At which pressure does the minimum direct gap of Si5Ge (Imm2) reach 1.16 eV, within 0.01 eV? Calculations with r2SCAN in VASP 6.6.1 should answer this. Relaxation of the structures was done separately, with PBEsol. The choice is limited to 0, 2, 4, 6 and 8 GPa. Settings in between can't be run.

The first run, at 0 GPa, gives 1.26 eV. Too high on the first run, at the edge of the range. Only one direction is left to search. With 2 GPa, the result is 1.23 eV. A linear estimate from the last two points puts the target near 6.7 GPa. We run the closest available setting, 6 GPa, and get 1.16 eV. That matches 1.16 eV within the tolerance, so no more runs are needed.